## Finding the shear strain between [0001] and [11-20] that gives SiO2 (P3_221) a chosen band gap

The shear strain between [0001] and [11-20] is varied until the band gap of SiO2 (P3_221) comes to 9.81 eV, within 0.01 eV. The runs use GLLB-SC in GPAW. The crystal structures were relaxed beforehand with HSE06. The available settings are 0, +1.5, +3 and +4.5 %, and no others can be run.

A first run at 0 % gives 9.93 eV.

The first run used a setting at one end of the range, and its result was too high. Only settings on one side of it remain. The next run uses +3 % and gives 9.83 eV.

The direction was right, but the step was too short. Going further to +4.5 % gives 9.77 eV.

The target of 9.81 eV lies between the results for +3 % and +4.5 %, which are neighbouring settings. Neither result is within the tolerance. The closer one is +3 %, with 9.83 eV. A straight line between the two results reaches the target at about +3.5 %.

Below is a summary of all the runs, kept in the order in which they were done.

| strain (%) | band gap (eV) |
|---|---|
| 0 | 9.93 |
| 3 | 9.83 |
| 4.5 | 9.77 |